The task is to find, among 11 crystals of space group Pm-3n, a crystal with an elastic constant C44 of 70 GPa, within 3 GPa. Candidates are calculated one at a time with PET-OMAD-S in UPET.

The table lists the mean nearest-neighbour distance of the candidates, as obtained in earlier calculations.

| candidate | mean nearest-neighbour distance (Å) |
|---|---|
| Nb3Ir | 2.6325 |
| Cr3Sn | 2.4345 |
| Ta3Pb | 2.7299 |
| Nb3Sb | 2.6969 |
| Ta3Ge | 2.6319 |
| Nb3Os | 2.6343 |
| AlMo3 | 2.5320 |
| Cr3Si | 2.2986 |
| W3Si | 2.5233 |
| Ta3Sn | 2.7041 |
| Nb3Au | 2.6636 |

In earlier results for crystals of space group Pm-3n, the elastic constant C44 is mostly lower when the mean nearest-neighbour distance is larger. This relation is used to select the next candidate.

1. The first candidate is W3Si, with a calculated elastic constant C44 of 100 GPa.
2. With the result too high, the search turns to a larger mean nearest-neighbour distance. Nb3Ir, with 2.6325 Å, gives 70 GPa.

This matches the target within the tolerance, so this crystal is the one sought.